### Finding the share of F replaced by Br that gives NaF (rock salt) a chosen volume per atom

In this search, the setting that changes is the share of F replaced by Br, and the goal is a volume per atom of 26.275 Å³ for NaF (rock salt), within 0.700 Å³. All runs use PET-OMAD-S in UPET. It helps to keep in mind that the calculations cover just 0, 25, 50, 75 and 100 %, and nothing beyond these settings.

The first run, at 0 %, gives 12.550 Å³. The first run already used a setting at one end of the available range, and its result came out too low. That leaves only settings on one side to try, so the next run uses 50 %. It gives 20.738 Å³. A linear estimate from the last two runs puts the target near 84 %. The nearest setting we can use is 75 %, and it yields 23.624 Å³. Drawing a straight line through the two most recent results points to about 98 %. We take the closest setting, 100 %, and get 26.113 Å³. This result is within the tolerance, which brings the search to an end.